**Finding the biaxial strain in the (001) plane that gives SnSiO4 (Cmmm) the wanted mean nearest-neighbour distance**

I want to know at which biaxial strain in the (001) plane the mean nearest-neighbour distance of SnSiO4 (Cmmm) comes to 1.8178 Å, within 0.0006 Å. To find out, I run LDA calculations in CP2K 2026.2. For this question, I am limited to -0.5, 0, +0.5 and +1 %.

I start with a run at 0 % and obtain 1.8222 Å.

My result is too high at this point. Since stretching a crystal usually moves its atoms apart, the next setting should be -0.5 %. It gives 1.8179 Å.

That is close enough to the target of 1.8178 Å, and I stop after two runs.